We search among 12 crystals of space group P4/mmm for one with a density of 6.207 g/cm³ within 0.200 g/cm³, computing one candidate after the other with PBE in the unnamed code. We start from the known mean atomic mass of all candidates:

```
candidate     mean atomic mass (u)
NaCa2Ta3O10                     50
Ba2ZrNbO6                       55
KLaZr2O6                        46
Li4SO                           13
Fe7NiN2                         48
Pd2SiGe                         78
TaAlSn2O6                       54
InFe2Co                         71
Al2CoIr                         76
Ca4Mn2Ga2O11                    31
BaCaNb2O6                       46
Li2MgAg                         37
```

To choose candidates, we use a trend from earlier results: among crystals of space group P4/mmm, a higher mean atomic mass mostly comes with a higher density. We start with Ca4Mn2Ga2O11, which gives 4.433 g/cm³. The result falls short of the target. Next comes KLaZr2O6, whose mean atomic mass is higher at 46 u, and it yields 5.284 g/cm³. Fitting a straight line to the last two results places the target at a mean atomic mass of about 62 u. Ba2ZrNbO6, at 55 u, is the closest of those left, and its result is 6.329 g/cm³. This meets the target 6.207 g/cm³, so this crystal is the one we look for. The search ends after three runs.